The volume per atom of K (bcc) depends on the pressure. We look for the setting that gives 41.33 Å³, within 1.00 Å³. Each run uses PBE in Quantum ESPRESSO 7.5. The runs exist for 0, 2, 4 and 6 GPa, and for no other settings.

The search starts at 2 GPa, with a result of 52.95 Å³. Our current result is too high. Because pressure lowers the volume per atom, we choose 4 GPa next. That run gives 45.59 Å³. Fit a straight line to the last two points. It predicts the target at about 5.2 GPa. At 6 GPa, the nearest setting, we obtain 41.03 Å³. That is close enough to 41.33 Å³, and we stop here after three runs.